### Search over pressure for a wanted band gap of GaN (wurtzite)

The aim of this search is to find the pressure at which the band gap of GaN (wurtzite) reaches 1.98 eV, within 0.01 eV. Each setting is checked by a calculation with PBEsol+D3 in PySCF. The structures used here were relaxed beforehand with PBEsol, a separate method from the one used for the properties. Runs are possible only at the following settings: 0, 2.5, 5 and 7.5 GPa.

At 0 GPa, the starting point, the result is 1.82 eV. With the starting setting at the edge of what is available and its result below the target, the search can only proceed in one direction. It moves to 2.5 GPa, where the calculation returns 1.90 eV. Following a straight line through the previous two runs, the target should lie near 5.0 GPa. The nearest setting that can be used is 5 GPa, and it yields 1.98 eV. The value is close enough to the target, and the workflow ends the search at this point.

Each run mentioned above appears in the table below, listed in the order of execution.

```
pressure (GPa)  band gap (eV)
0                        1.82
2.5                      1.90
5                        1.98
```